Screening crystals that contain manganese by minimum direct gap

Among 13 crystals that contain manganese, we search for a minimum direct gap of 0.760 eV, with a tolerance of 0.060 eV. The minimum direct gap is calculated for one candidate after another, with PBEsol in VASP.

For each candidate, the mean atomic mass is known in advance. The values are listed here.

| candidate | mean atomic mass (u) |
|---|---|
| Mn2SO (P-4m2) | 39.5 |
| Mn2CuAsSe4 (Cm) | 70.5 |
| MnZnO3 (I4/mcm) | 33.7 |
| KMnAs (P4/nmm) | 56.3 |
| MnHO2 (P2_1/c) | 22.0 |
| MnZnO3 (R32) | 33.7 |
| MnF2 (rutile) | 31.0 |
| NaMnAs (P4/nmm) | 50.9 |
| ZrMnO3 (R3c) | 38.8 |
| CaMnO3 (R-3) | 28.6 |
| MgMnO3 (R-3) | 25.4 |
| MgMn2O4 (Fddd) | 28.3 |
| SrMnO3 (I4/mcm) | 38.1 |

The choice was guided by earlier results for crystals that contain manganese. In that group, those with a higher mean atomic mass mostly have a smaller minimum direct gap.

The search begins with MgMn2O4. Its minimum direct gap is 0.952 eV. The value is too high, so the next crystal needs a higher mean atomic mass. We try MnF2 (31.0 u) and get 2.135 eV. The result for MnF2 moved away from the target. This goes against the rule of thumb. So mean atomic mass is not all that counts. We continue the search. Since the result is too high, we look for a higher mean atomic mass. KMnAs has 56.3 u. Its result is 0.403 eV. From the last two results, a straight line suggests a mean atomic mass near 51.1 u. We take NaMnAs, whose mean atomic mass is 50.9 u. The result is 0.361 eV. For NaMnAs, the result went the wrong way. The rule of thumb does not hold here. The mean atomic mass alone does not decide the result. The search goes on. Since the result is too low, we look for a lower mean atomic mass. Mn2SO has 39.5 u. Its result is 0.767 eV. This is within the tolerance of the target. So this is the crystal we were looking for.